At what share of Rh replaced by In does the mean nearest-neighbour distance of CuRhO2 (R-3m) reach 1.8553 Å, within 0.0020 Å? We answer this with LDA calculations in Quantum ESPRESSO 7.5. Pick from 0, 33.3, 66.7 and 100 %. Those are the only settings we can run.

We start at 100 %. The result is 1.8897 Å. Since the first setting was at the end of the list and gave a value that is too high, the remaining settings all lie on one side. We take 33.3 %. The result is 1.8659 Å.

Using a straight line through the last two runs, we expect the target near 4 %. The closest setting is 0 %, and it gives 1.8566 Å. This is close enough to the target of 1.8553 Å, and we stop after three runs.